## Locating a chosen maximum zone-centre phonon frequency without LO shift among crystals of four elements

Calculations with SevenNet-l3i5, carried out in SevenNet for one candidate after another, are used to find which of 11 crystals of four elements has a maximum zone-centre phonon frequency without LO shift of 419 cm⁻¹ within 20 cm⁻¹. Earlier calculations give the mean nearest-neighbour distance of each candidate, as listed in the following table.

| candidate | structure | mean nearest-neighbour distance (Å) |
|---|---|---|
| SrSn2PbO6 | I-42m | 2.195 |
| In3AgP2Te2 | P-4m2 | 2.682 |
| AlNiWMo | F-43m | 2.653 |
| ZnGeSbP | I2_12_12_1 | 2.465 |
| Zn4Te2SeS | Cm | 2.483 |
| Sr2HfRuO6 | C2/m | 2.130 |
| Zr2HfTiSe8 | Amm2 | 2.583 |
| YScTi2O7 | C2 | 1.904 |
| AlCo2Ag2P | P3m1 | 2.367 |
| TaCo3Ru3Mo | Pm | 2.555 |
| HgPbSeS | R3m | 2.904 |

For crystals of four elements, earlier results link a larger mean nearest-neighbour distance to a lower maximum zone-centre phonon frequency without LO shift in most cases. The choice of the next candidate follows this rule.

We begin with Sr2HfRuO6, which gives 778 cm⁻¹. With the last value too high, TaCo3Ru3Mo is taken next, as its mean nearest-neighbour distance (2.555 Å) is larger. The calculation yields 240 cm⁻¹. A linear estimate from the two latest results places the target near a mean nearest-neighbour distance of 2.414 Å. Among the remaining candidates, AlCo2Ag2P (2.367 Å) is closest, and its result is 422 cm⁻¹. Since this falls within the tolerance, the search is complete and this crystal is the answer.